Pressure as a control on the lattice parameter a of MoSi7C8 (R3m)

For MoSi7C8 (R3m), the goal is a lattice parameter a of 3.054 Å within 0.001 Å, and the pressure that gives it is sought through PET-OMAD-S calculations in UPET 0.3.1. The available settings were limited to 0, 2, 4 and 6 GPa.

At 0 GPa, the first run yields 3.082 Å.

With the value too high, the choice of the next setting follows from the fact that pressure usually shortens the lattice parameters. It is 4 GPa, with a result of 3.062 Å.

According to a straight line through the two latest runs, the target should be met near 5.6 GPa. The nearest setting, 6 GPa, gives 3.053 Å.

This is within the tolerance, and the search ends after three runs.